## Tuning the volume per atom of NbMnN (I4_1md) by biaxial strain in the (001) plane

The aim is to find the biaxial strain in the (001) plane that brings the volume per atom of NbMnN (I4_1md) to 11.502 Å³, to within 0.010 Å³. Each run is a calculation with PBEsol in VASP. Calculations are available only at -1, 0, +1 and +2 %.

At -1 %, the first calculation gives 11.264 Å³.

So far the value is too low. It is known that stretching a crystal usually gives it more volume, and this points to 0 % as the next setting. The calculation there gives 11.351 Å³.

By a linear estimate from the last two runs, the target lies at about +1.7 %. The closest setting that can be used is +2 %, and it gives 11.506 Å³.

The target is reached within the tolerance, and the search finishes here.